### Finding the strain along [110] under uniaxial stress that gives CdS (zinc blende) a wanted minimum direct gap

Using HSE06 in the unnamed plane-wave code, we calculate the minimum direct gap of CdS (zinc blende) at several values of the strain along [110] under uniaxial stress until it reaches 2.097 eV, within 0.005 eV. Calculations are available only at 0, +1, +2 and +3 %, so the answer has to be chosen from among these settings.

We begin at +1 % and obtain 2.062 eV. Since the result is too low and a single point gives no direction, a second run at +3 % is needed. It yields 1.998 eV. Taking the last two runs as points on a straight line puts the target at roughly -0.1 %. Running at 0 %, as near to that as the settings allow, gives 2.095 eV. The result agrees with 2.097 eV to within the tolerance, and no further runs are needed.